Ni2Pt2Si3Ge (Pm): setting the transverse strain by way of the strain along [100] under uniaxial stress

Here the task is to find which strain along [100] under uniaxial stress gives Ni2Pt2Si3Ge (Pm) a transverse strain of -0.498 %, within 0.070 %, and PBEsol calculations in VASP 6.6.1 do the work. What we have to work with is a fixed set of settings, namely -2, -1, +1 and +2 %.

We start at +2 %, which gives -0.716 %. The value so far is too low, and since a crystal that is stretched in one direction usually shrinks across it, the next setting to try is +1 %, which gives -0.346 %. Here the search ends without a setting that works. The target of -0.498 % lies between the results for +1 % and +2 %, which are neighbours among the available settings, but neither result is within the tolerance. The closer of the two is +1 %, with -0.346 %, and a straight line between the two results would reach the target at about +1.4 %.